## Which of the crystals of three elements has the wanted mean nearest-neighbour distance

Which of 13 crystals of three elements reaches a mean nearest-neighbour distance of 2.5913 Å, within 0.0400 Å? rSCAN calculations in VASP test one candidate at a time. Known mean atomic mass of the candidates:

```
candidate	structure	mean atomic mass (u)
WSiGe	I4mm	94.9
Si2GeO6	C222	25.0
TaWSb2	P-6m2	152.1
YSc2N3	P-3m1	36.8
YInN2	P4/mmm	57.9
WSi3C4	P3m1	39.5
VGaO4	Cmmm	30.8
Pb4Se3S	Pm-3m	137.2
In4As3P	Amm2	89.4
CoAu2Sn	Heusler	142.9
LaAgO3	cubic perovskite	59.0
ScIn3N4	P-43m	55.7
Sc3PbB	Pm-3m	70.6
```

For crystals of three elements, earlier results suggest that the mean nearest-neighbour distance is mostly larger where the mean atomic mass is higher, so the choice follows the mean atomic mass.

The search starts with YInN2, which gives 2.3928 Å. The result is too low. Next comes Sc3PbB, whose mean atomic mass is higher (70.6 u). It gives 2.5323 Å. From the last two results, a straight line points to a mean atomic mass near 76.0 u. In4As3P is nearest among those left, with 89.4 u, and gives 2.6023 Å. This is the crystal that was wanted, and the search ends.